# Search over strain along [010] under uniaxial stress for a target effective hole mass of YAl2N3 (Cmc2_1)

Target: an effective hole mass of 1.195 mₑ (tolerance 0.007 mₑ) for YAl2N3 (Cmc2_1), to be reached by adjusting the strain along [010] under uniaxial stress. Method PBEsol, code Quantum ESPRESSO 7.5. Only the settings -2, -1, 0 and +1 % are available for runs.

At 0 %, the result is 1.271 mₑ.

The value is too high, and a single point gives no direction. A second run at +1 % gives 1.333 mₑ.

The last two results, joined by a straight line, reach the target at about -1.2 %. At -1 %, the nearest available setting, the result is 1.226 mₑ.

From the last two runs, a linear estimate gives roughly -1.6 %. The closest setting that can be used is -2 %. It yields 1.195 mₑ.

That meets the target of 1.195 mₑ. Search complete.